## Searching crystals of space group Cmcm for a target band gap

Among 13 crystals of space group Cmcm, one is sought whose band gap is 3.40 eV within 0.09 eV. Calculations with rev-vdW-DF2 in Quantum ESPRESSO are run on one candidate after another. Here is the volume per atom of each candidate, from earlier calculations.

```
candidate   volume per atom (Å³)
Ti2TeSeC                   21.23
AgCl                       20.10
CoSbH3                     10.79
TiSe5                      24.35
TaPtTe5                    28.25
Sn2SbS2I3                  30.16
Ge2SbTe2I3                 32.53
CuBiSeCl2                  22.99
CoSnH3                     10.47
Ge2SbSe2I3                 29.84
KI                         40.77
TlCl                       30.53
InI                        37.11
```

We can use a trend seen before in crystals of space group Cmcm: a larger volume per atom mostly comes with a larger band gap. It points to the next candidate.

For CoSbH3, the first candidate, the calculation gives 0.00 eV. The result is too low. We move to KI, whose volume per atom is larger at 40.77 Å³, and get 3.45 eV. That matches 3.40 eV within the tolerance, so this is our crystal.